Search among crystals that contain tin for a given band gap

Target band gap: 1.54 eV, within 0.08 eV. Candidates: 15 crystals that contain tin. Calculated one by one, AM05, VASP. Before these runs, all structures were relaxed with PBEsol. Known mean atomic mass for each candidate:

| candidate | structure | mean atomic mass (u) |
|---|---|---|
| Mg2CdSnS4 | P4/mmm | 51.0 |
| Cs4WSnCl12 | P4/mmm | 70.0 |
| MgSnO3 | I4/mcm | 38.2 |
| CuAgPdSn | R3m | 99.1 |
| ZrSn2Pb3O9 | P4mm | 72.9 |
| GeSnTeSe | R3m | 99.5 |
| SiGeSn2O8 | P-1 | 38.8 |
| Hg2SnPbS4 | Cmmm | 106.9 |
| SnPb4Se5 | R-3m | 134.2 |
| Si4SnC5 | I-4 | 29.1 |
| AlGaIn2Sn8P4 | P-6m2 | 87.5 |
| SiGeSn2O6 | R3 | 43.4 |
| Si8GeSn | P1 | 41.6 |
| KScSn2O6 | P4/mmm | 41.7 |
| Ni3Ag3Sn2 | P4mm | 92.1 |

Among crystals that contain tin, earlier results link a higher mean atomic mass to a smaller band gap in most cases. The choice follows this. Began with Mg2CdSnS4, which gives 0.00 eV. Too low a result points to a lower mean atomic mass, and Si4SnC5, at 29.1 u, is calculated next, yielding 1.53 eV. The crystal we looked for is found. The search ends.